This section determines, by rVV10 calculations in the unnamed plane-wave code, the strain along [11-20] under uniaxial stress that brings the volume per atom of MoSe2 (R3m) to 20.954 Å³ with a tolerance of 0.020 Å³. Only the settings -3, -2, -1 and 0 % are available for these runs.

Starting at 0 % yields 21.294 Å³. It is known that stretching a crystal usually gives it more volume. With the present value too high, the search therefore moves to -1 %, which returns 21.186 Å³.

A straight line through the last two runs reaches the target at about -3.1 %. The nearest available setting is -3 %, which gives 20.959 Å³. The target is reached to within tolerance, and the search ends.